We search 10 crystals of four elements for one with an effective hole mass of 0.56 mₑ, within 0.06 mₑ, and calculate each candidate in turn with PBE in GPAW. We take the structures from an earlier relaxation with PBEsol.

The following table gives the minimum direct gap of the candidates, taken from earlier calculations.

| candidate | structure | minimum direct gap (eV) |
|---|---|---|
| Li3AlGa2O6 | C2/m | 4.757 |
| AlGaIn4P6 | Cm | 1.064 |
| Cd2SiGeN4 | P2_1 | 1.769 |
| ZnCdSiO4 | Imma | 1.593 |
| Si2As3PO14 | P1 | 2.792 |
| Cs2CdPbCl6 | P4/mmm | 2.380 |
| Cs2SeI3Br3 | R3m | 1.343 |
| AlGaInP3 | Cm | 1.700 |
| Rb2Ge2Br3Cl3 | P-4m2 | 0.423 |
| AlGaInSb3 | Cm | 0.353 |

Among crystals of four elements, a larger minimum direct gap mostly goes with a larger effective hole mass, according to earlier results. This guides which candidate we try.

For Cs2SeI3Br3, the first candidate, we get 1.05 mₑ. We need a lower result, so we take Rb2Ge2Br3Cl3, with a smaller minimum direct gap of 0.423 eV. The calculation gives 0.04 mₑ. Fitting a straight line to the last two results gives about 0.897 eV for the minimum direct gap. The closest candidate left is AlGaIn4P6 (1.064 eV), which yields 0.19 mₑ. We close the search with three runs done and no hit. The wanted crystal should have a minimum direct gap between 1.064 eV and 1.343 eV, according to the results and the search rule, but the list of untried candidates holds none in that range. The closest value belongs to AlGaIn4P6, at 0.19 mₑ.